I search for the biaxial strain in the (010) plane that gives Si5GeN8 (Pm) a volume per atom of 10.916 Å³ (tolerance 0.020 Å³), calculating with PET-OMat-S in UPET 0.3.1. My calculations are restricted to -0.5, 0, +0.5 and +1 %, so the answer has to come from those runs.

At +0.5 % the first run gives 11.035 Å³.

The last result is too high, and stretching a crystal usually gives it more volume. I therefore chose 0 % as the next setting. Result: 10.946 Å³.

Still short of the target in the same direction, so next is -0.5 %. Result: 10.862 Å³.

I end the search without a match. 10.916 Å³ lies between the results for -0.5 % and 0 %, which are neighbours, yet both miss by more than the tolerance. 0 % comes nearest with 10.946 Å³. Interpolating linearly between them, I would expect 10.916 Å³ at about -0.18 %.

Below is each run from the steps above, kept in the order I carried them out.

| strain (%) | volume per atom (Å³) |
|---|---|
| 0.5 | 11.035 |
| 0 | 10.946 |
| -0.5 | 10.862 |